# Selecting one of the films that contain tantalum by density of states near the Fermi level

Among 17 films that contain tantalum, one is sought whose density of states near the Fermi level equals 0.727 states/eV per atom to within 0.030 states/eV per atom. Calculations with PBEsol in the unnamed plane-wave code are made for a single candidate at a time.

Earlier calculations give the following values of mean nearest-neighbour distance for the candidates.

```
candidate,crystal structure,film,mean nearest-neighbour distance (Å)
TaSn2(101),I4/mcm,8.6 Å,2.7699
Ta3WMo2(101),P4/mmm,9.1 Å,2.6771
TaNb3Ru4(010),Cmmm,17.8 Å,2.6294
Ta2Ni3(100),P4/nmm,4.7 Å,2.4886
TaNb3S8(100),Cmmm,8.5 Å,2.3517
HfTa4C5(100),C2/m,18.2 Å,2.1561
TiTaAl4(010),Amm2,7.8 Å,2.7314
Ta5Nb3Pd(100),–,"10 Å, Nb at the surface",2.7086
TiTaCN(11-20),R3m,9.2 Å,2.0843
TaMoCN(11-20),P-6m2,7.2 Å,2.0549
Ta2NbC3(001),Immm,18.9 Å,2.1861
Ta2VC3(010),Immm,8.7 Å,2.0756
Ta3CN2(010),Cm,8.9 Å,2.1284
TaAlSi(001),–,"8 Å, Al at the surface",2.6665
TaWMo(100),I4mm,9.5 Å,2.6495
TiTa2Nb2N5(100),C2/m,13.9 Å,2.0919
Ta6Mo(001),C2/m,7.2 Å,2.7105
```

The choice is guided by earlier results for films that contain tantalum, in which a larger mean nearest-neighbour distance usually accompanies a higher density of states near the Fermi level. The first candidate is Ta5Nb3Pd(100), whose density of states near the Fermi level comes out at 1.141 states/eV per atom. With the value above the target, a candidate with a smaller mean nearest-neighbour distance is needed, and TaNb3S8(100) (2.3517 Å) gives 0.706 states/eV per atom. This is the crystal that was sought, and the search ends here.